## Which of the crystals that contain selenium reaches a given maximum lasting d-shell moment

Which of 10 crystals that contain selenium has a maximum lasting d-shell moment of 0.63 μB, within 0.08 μB? We calculate the maximum lasting d-shell moment with PBEsol+DMFT in w2dynamics, one candidate after another. Before these calculations, the crystal structures are relaxed with rev-vdW-DF2. The DMFT results are for the paramagnetic state at 600 K. The following table shows the maximum instantaneous d-shell moment of each candidate, taken from earlier calculations.

```json
[
  {"candidate": "HfVSe4", "structure": "P-3m1", "max. instantaneous moment of a d shell (μB)": 2.01},
  {"candidate": "NbSeS", "structure": "R-3m", "max. instantaneous moment of a d shell (μB)": 1.71},
  {"candidate": "VSe2", "structure": "R3m", "max. instantaneous moment of a d shell (μB)": 1.92},
  {"candidate": "Mn2CrSe4", "structure": "P-42m", "max. instantaneous moment of a d shell (μB)": 3.92},
  {"candidate": "Zn2CrSe4", "structure": "P-42m", "max. instantaneous moment of a d shell (μB)": 2.68},
  {"candidate": "NbSe2", "structure": "R3m", "max. instantaneous moment of a d shell (μB)": 1.72},
  {"candidate": "VSeS", "structure": "R-3m", "max. instantaneous moment of a d shell (μB)": 1.90},
  {"candidate": "VSe2", "structure": "CdI2 type", "max. instantaneous moment of a d shell (μB)": 1.92},
  {"candidate": "CrNi2Se4", "structure": "P-42m", "max. instantaneous moment of a d shell (μB)": 1.98},
  {"candidate": "CrCu2Se4", "structure": "P-42m", "max. instantaneous moment of a d shell (μB)": 1.94}
]
```

Earlier results for crystals that contain selenium show that those with a larger maximum instantaneous d-shell moment mostly have a larger maximum lasting d-shell moment. This guides the choice of candidates. We calculate VSeS first and obtain 0.48 μB. We continue with HfVSe4, whose maximum instantaneous d-shell moment is larger at 2.01 μB, because the last result is too low. This yields 0.98 μB. The result is too high. A smaller maximum instantaneous d-shell moment points to VSe2 (R3m), with 1.92 μB, and the calculation gives 0.58 μB. This crystal meets the target of 0.63 μB, and the search stops.